Here, 13 crystals that contain silicon are candidates for a maximum zone-centre phonon frequency without LO shift of 887.8 cm⁻¹, with a tolerance of 20.0 cm⁻¹. Their maximum zone-centre phonon frequencies without LO shift are calculated singly with PBEsol, run in the unnamed plane-wave code, until one fits.

As a guide, the following table gives the mean atomic mass of each crystal, already known.

```
candidate     structure  mean atomic mass (u)
SiSnP2            I-42d                  52.2
Sc2AlSi2           Immm                  34.6
SiSn3O8            C2/m                  42.7
ZrTaSi2          P4/mmm                  82.1
MgSiN2             R-3m                  20.1
CdAg2SiSe4        I-42m                  84.0
Si5Pb3             Amm2                  95.3
W2SiGe            P-6m2                 117.1
Si2N2O           Cmc2_1                  20.0
Pd2Ru3Si3Ge2       Cmmm                  74.6
ZrSi5Ge6             C2                  55.6
Ti4Si3Ge           P2/m                  43.5
ZrVSiC           P4/mmm                  45.6
```

Earlier results for crystals that contain silicon show that those with a higher mean atomic mass mostly have a lower maximum zone-centre phonon frequency without LO shift, and this guides the choice among the candidates. The first calculation, for ZrSi5Ge6, yields 386.7 cm⁻¹. The last result lies below the target, which points to a crystal with a lower mean atomic mass. Si2N2O, at 20.0 u, produces 1052.9 cm⁻¹. A linear estimate from the last two results gives a mean atomic mass of about 28.8 u. Sc2AlSi2 is nearest among those left. Its mean atomic mass is 34.6 u, and it gives 432.5 cm⁻¹. The target should lie near a mean atomic mass of 23.9 u, by a straight line through the last two results. MgSiN2 has 20.1 u, the nearest value left. The calculation gives 763.8 cm⁻¹. No crystal emerged from this search. According to the results and the rule that steered it, the crystal in question ought to have a mean atomic mass of between 20.0 u and 20.1 u, but none of the candidates still untried lies there. The nearest value, 763.8 cm⁻¹, belonged to MgSiN2.